**Searching crystals that contain indium for a given minimum direct gap**

The goal: among 8 crystals that contain indium, find a minimum direct gap of 3.111 eV. Within 0.200 eV is fine. The minimum direct gap comes from r2SCAN0, run in VASP, candidate by candidate. Before these runs, the structures had already been relaxed, using PBE. The table lists the mean atomic mass for each candidate. We have those numbers already.

| candidate | structure | mean atomic mass (u) |
|---|---|---|
| GaInCu2O4 | P-3m1 | 47.0 |
| Li3InMo2As2O14 | P-1 | 31.9 |
| GaInAs2 | P3m1 | 83.6 |
| ScAl2InO6 | R3 | 31.0 |
| YSc2InN4 | P4/mmm | 43.7 |
| InP | wurtzite | 72.9 |
| GaIn2As3 | I-4m2 | 87.4 |
| ScInBi2O6 | R3 | 67.4 |

We look at earlier results for crystals that contain indium. Those with a higher mean atomic mass mostly show a smaller minimum direct gap. So we choose with that in mind.

Let's begin with ScInBi2O6. We get 5.436 eV.

That's above the target. We go for a higher mean atomic mass: GaIn2As3, with 87.4 u. Result: 1.044 eV.

Put a straight line through the last two results. It puts the target at a mean atomic mass of about 78.0 u. Of those left, InP comes closest, at 72.9 u. It gives 2.233 eV.

That was three runs in total. Put the results next to the search rule and we get a window for the mean atomic mass, from 67.4 u to 72.9 u. None of the untried crystals fits in that window. The nearest value we saw was for InP: 2.233 eV.